This section seeks the share of Ti replaced by Zr that brings the mean nearest-neighbour distance of TiSeS (single layer) to 2.578 Å within 0.009 Å, using a series of GFN1-xTB calculations in tblite 0.8.0. The set of settings at which calculations were possible is limited to 0, 25, 50, 75 and 100 %.

The first calculation, at 0 %, gives 2.401 Å.

A value that is too low at an extreme setting leaves only one direction open. Accordingly, 50 % was examined next, and it gave 2.464 Å.

Although the previous step brought the value closer to the target, it did not go far enough. The next run is made further on, at 100 %, and yields 2.581 Å.

With this result inside the tolerance, the search is complete after three runs.

An interpolation between the runs places the exact value of 2.578 Å at approximately 98.7 %.